Worked example: the biaxial strain in the (001) plane at which Ti3Al5 (Pmmm) reaches a given volume per atom

Worked exercise: using MACE-MPA-0 in MACE 0.3.16, determine the biaxial strain in the (001) plane for which the volume per atom of Ti3Al5 (Pmmm) equals 15.7 Å³ to within 0.1 Å³. The calculations can be carried out only at the following settings: -1.5, 0, +1.5 and +3 %.

A first calculation at 0 % yields 16.0 Å³. It is known that stretching a crystal usually gives it more volume. With the present result too high, that points us towards -1.5 %, and the calculation there gives 15.7 Å³. That result is close enough to the target of 15.7 Å³, and the search ends after two runs.